Search over strain along [1-100] under uniaxial stress for a target uniaxial stress of SiC (R3m)

The task is to find the strain along [1-100] under uniaxial stress at which the uniaxial stress of SiC (R3m) reaches -3.1 GPa, within 0.6 GPa. This is determined by calculations with MEAM in LAMMPS 22 Jul 2025. Calculations are available only at the following settings: -1.6, -0.8, +0.8 and +1.6 %.

Run 1 at +0.8 % gives 2.9 GPa. More stretching needs more tensile stress, and the value so far is too high. The next run accordingly uses -0.8 % and yields -2.9 GPa. This is within the tolerance, and the search ends.